Finding the pressure at which SiS2 (P2_1/c) reaches a target lattice parameter b

Calculations with rVV10 in the unnamed code determine at which pressure the lattice parameter b of SiS2 (P2_1/c) reaches 7.09 Å within 0.04 Å. Runs exist for 0, 2, 4 and 8 GPa and for no other setting.

The calculation at 0 GPa comes first and gives 7.87 Å. As pressure usually shortens the lattice parameters and the result so far is too high, the search moves to 4 GPa, giving 7.35 Å. Continuing in the same direction to 8 GPa gives 7.06 Å, as the last step was not large enough. The target of 7.09 Å is thus met within tolerance, after three runs. By interpolation, the value would be exactly 7.09 Å at about 7.59 GPa.

The following table collects all runs from the preceding description, in the order in which they were made.

| pressure (GPa) | b (Å) |
|---|---|
| 0 | 7.87 |
| 4 | 7.35 |
| 8 | 7.06 |